**Finding the biaxial strain in the (001) plane that gives Zn2HgSn3P6 (P-4m2) a chosen density**

For Zn2HgSn3P6 (P-4m2), I searched for the biaxial strain in the (001) plane that gives a density of 4.856 g/cm³ within 0.010 g/cm³, using calculations with PBE in VASP 6.6.1. My calculations are limited to the settings -3, -1.5, 0, +1.5 and +3 %.

My first run, at 0 %, gave 4.989 g/cm³. The value so far was too high. Since stretching a crystal usually lowers its density, I moved to +3 %, which gave 4.853 g/cm³. At +3 % I got 4.853 g/cm³, which meets the target, so the search ended here after two runs.